Using LDA in GPAW, the volume per atom of Si4GeSn (Imm2) is calculated at several values of the biaxial strain in the (001) plane until it comes to 21.590 Å³, within 0.030 Å³. Only the following settings can be run: -2.25, -1.5, -0.75 and 0 %.

At 0 % the result is 22.164 Å³.

The value so far is too high. Since stretching a crystal usually gives it more volume, the next setting should lie on the side that corrects this, so the next run uses -0.75 %. It gives 21.969 Å³.

A straight line through the last two runs reaches the target at about -2.21 %. The nearest available setting is -2.25 %, which gives 21.571 Å³.

The result falls within the tolerance. No further runs are needed.